Goal: find which of 11 crystals that contain oxygen has a band gap of 6.229 eV, within 0.200 eV. We calculate the band gap one candidate at a time with PBE in ABINIT. The crystal structures were relaxed beforehand with PBEsol. We already have the mean atomic mass for all candidates, listed here:

| candidate | structure | mean atomic mass (u) |
|---|---|---|
| ZrHfPb2O6 | P4mm | 78.0 |
| Ba2NbVO6 | P4/mmm | 51.5 |
| RbAlO2 | Fd-3m | 36.1 |
| MgO | wurtzite | 20.2 |
| Ba2NbSnO6 | P4/mmm | 58.2 |
| CO2 | P6_222 | 14.7 |
| SrTiO3 | Amm2 | 36.7 |
| MgCO3 | R-3c | 16.9 |
| Na2NbNO6 | R32 | 24.9 |
| ZnSiO3 | R-3 | 28.3 |
| K2TaNbO6 | Pmm2 | 44.8 |

Earlier results for crystals that contain oxygen show that those with a higher mean atomic mass mostly have a smaller band gap, which helps pick the next candidate.

1. First candidate: K2TaNbO6, with a band gap of 2.007 eV.
2. That falls short. Trying a lower mean atomic mass with CO2 (14.7 u) gives 6.278 eV.

Good enough. CO2 comes out at 6.278 eV, so we stop here after two runs.